We are looking for a crystal with an effective electron mass of 0.400 mₑ, give or take 0.030 mₑ, among 12 crystals of three elements. Each candidate is calculated in turn with LDA, using GPAW. The geometries used here come from an earlier relaxation with HSE06. The table below gives the minimum direct gap of every candidate, taken from earlier calculations.

| candidate | minimum direct gap (eV) |
|---|---|
| GaBN2 (P-4m2) | 3.57 |
| GaAlAs2 (P3m1) | 0.72 |
| BaW2Se6 (C2/m) | 0.50 |
| SiC2N4 (Pn-3m) | 4.24 |
| ScCuS2 (R-3m) | 1.75 |
| ScCuSe2 (R-3m) | 1.40 |
| BaTiO3 (Amm2) | 2.80 |
| Ba2HfSe4 (I4/mmm) | 0.56 |
| CuScO2 (R-3m) | 2.24 |
| GaSiO3 (P-31m) | 3.79 |
| MgPbP2 (I-42d) | 0.35 |
| Sc2TeS2 (Immm) | 1.11 |

For crystals of three elements, earlier data show a larger effective electron mass mostly accompanying a larger minimum direct gap. That trend informs which candidate comes next.

1. The first candidate is BaTiO3, and its effective electron mass comes out as 0.791 mₑ.
2. That is too high, so a crystal with a smaller minimum direct gap is next: ScCuSe2, whose minimum direct gap is 1.40 eV. It gives 0.702 mₑ.
3. Above target, hence a candidate with a smaller minimum direct gap: BaW2Se6, with 0.50 eV, giving 0.389 mₑ.

This crystal meets the target of 0.400 mₑ, so no further candidates need checking.